Searching films with (010) faces that contain oxygen for a chosen surface energy

This part looks for a crystal among 10 films with (010) faces that contain oxygen whose surface energy is 1.45 J/m², with a tolerance of 0.05 J/m². Candidates are calculated one after the other with PET-MAD-S 1.6, using UPET.

For each candidate, the mean nearest-neighbour distance has been calculated before, and the values are given in the table below.

```
candidate     crystal structure    film  mean nearest-neighbour distance (Å)
TiNbO4(010)                Cmmm   6.7 Å                                1.910
MgZn3O4(010)                 Cm   8.1 Å                                1.915
Cd2SnO4(010)               Pbam   5.0 Å                                2.087
HfO2(010)                P2_1/c   7.7 Å                                2.009
SnO2(010)                  Pbcn  11.7 Å                                2.011
Y2O3(010)                  Pbcn   5.8 Å                                2.172
TiO2(010)                  Pnma   3.7 Å                                1.815
IrWO4(010)                 Cmmm  13.5 Å                                1.950
SiGeO4(010)                  Cc   4.4 Å                                1.642
KIO3(010)                P2_1/m   9.6 Å                                1.992
```

For films with (010) faces that contain oxygen, previous calculations suggest that a larger mean nearest-neighbour distance usually goes together with a higher surface energy. The search made use of this trend.

The first candidate is IrWO4(010), and its surface energy comes out as 0.97 J/m².

The result lies below the target, so Cd2SnO4(010) is tried next, as its mean nearest-neighbour distance is larger (2.087 Å). It gives 1.10 J/m².

This is too low, so the next candidate has a larger mean nearest-neighbour distance: Y2O3(010), with 2.172 Å. It gives 1.64 J/m².

Since no untried candidate has a mean nearest-neighbour distance between 2.087 Å and 2.172 Å, which is where the results and the search rule place the wanted crystal, the search ends without a result. Y2O3(010) came closest, with 1.64 J/m².